# Finding the biaxial strain in its plane that gives BiSb3Te6 (single layer) a chosen ionisation energy

The task here is to find the biaxial strain in its plane that brings the ionisation energy of BiSb3Te6 (single layer) to 5.351 eV, with a tolerance of 0.008 eV. The answer comes from calculations with HSE06 using VASP. These calculations start from structures that had been relaxed with PBEsol, not with the method used for the values themselves. Calculations are available only at the following settings: 0, +0.5, +1 and +1.5 %.

The search begins at 0 %, where the result is 5.228 eV.

Since the first run already sat at one end of the range of settings and its value was too low, the remaining candidates all lie on one side of it. Of these, +1 % comes next, and it gives 5.355 eV.

The result lies within the tolerance, so no further runs are needed.

Interpolated between the runs, the value would equal 5.351 eV at about +0.969 %.